Biaxial strain in the (001) plane as a control on the volume per atom of GeBiSbTe4 (C2/m)

This exercise finds the biaxial strain in the (001) plane giving GeBiSbTe4 (C2/m) a volume per atom of 30.87 Å³, within 0.03 Å³. All runs are MACE-MPA-0 calculations in MACE. The choice of settings is limited to -2.4, -1.6, -0.8 and 0 %.

At −2.4 %, the first calculation yields 30.66 Å³. So far the result is too low. We know that stretching a crystal usually gives it more volume. This points to −0.8 % as the next setting, which gives 31.09 Å³. From the last two runs, a linear estimate gives roughly −1.62 %. The nearest setting is −1.6 %, with a result of 30.88 Å³. This meets the target of 30.87 Å³ within the tolerance, and the search stops.